Determination of the biaxial strain in the (001) plane that gives YSe (rock salt) a specified Fermi velocity

At which biaxial strain in the (001) plane does the Fermi velocity of YSe (rock salt) come to 8.404 ×10⁵ m/s, within 0.040 ×10⁵ m/s? Calculations with r2SCAN+SOC, performed in VASP 6.6.1, are used to answer this. Only the following settings can be evaluated: -2.4, -1.2, 0, +1.2 and +2.4 %.

The starting point is 0 %. The result there is 8.527 ×10⁵ m/s. The value is too high, and one run alone does not indicate the direction of change. A second run at -1.2 % gives 8.683 ×10⁵ m/s. Using a linear estimate from the last two runs, the target lies at about +0.9 %. The nearest available setting, +1.2 %, gives 8.311 ×10⁵ m/s. No setting is found. The target of 8.404 ×10⁵ m/s falls between the results of 0 % and +1.2 %, which are adjacent settings, and neither is within the tolerance. The result for +1.2 %, 8.311 ×10⁵ m/s, is the closer of the two. Linear interpolation gives about +0.7 % as the setting that would meet the target.